Calculations with PET-MAD-S 1.6 in UPET 0.3.1 serve to locate the pressure at which AlSbO4 (P3_121) reaches a density of 3.998 g/cm³, within 0.040 g/cm³. The available settings were limited to 0, 1.5, 3 and 6 GPa.

The first run, at 6 GPa, gives 4.579 g/cm³. With the value too high, the choice of the next setting follows from the fact that pressure raises the density. It is 1.5 GPa, with a result of 4.018 g/cm³. This is within the tolerance, and the search ends after two runs.